This search targets a band gap of 5.53 eV, within 0.10 eV, among 11 crystals that contain cadmium. Each candidate is calculated separately with HSEsol in VASP 6.6.1. Before the calculations, each crystal structure was relaxed with PBE.

Known values of mean atomic mass for the candidates are as follows.

```
candidate  structure  mean atomic mass (u)
Zn2CdS3       Cmc2_1                  56.6
V2CdO6         Fm-3m                  34.5
CdTe       rock salt                 120.0
CdSb       NiAs type                 117.1
CdGeSbN         P3m1                  80.2
Li6CdCl8       Fm-3m                  29.2
Cd4Te3Se       P-43m                 113.9
ZnCdSeS         Pmm2                  72.2
In2CdSe4         I-4                  94.0
CdS        NiAs type                  72.2
Cd2SeS          P3m1                  84.0
```

For crystals that contain cadmium, a smaller band gap has mostly been found together with a higher mean atomic mass, and the selection relies on this. Starting with CdTe, we obtain a band gap of 0.00 eV. The value is too low. Next comes Li6CdCl8, with a lower mean atomic mass of 29.2 u, giving 5.52 eV. No further candidates need to be examined, since this crystal meets the tolerance.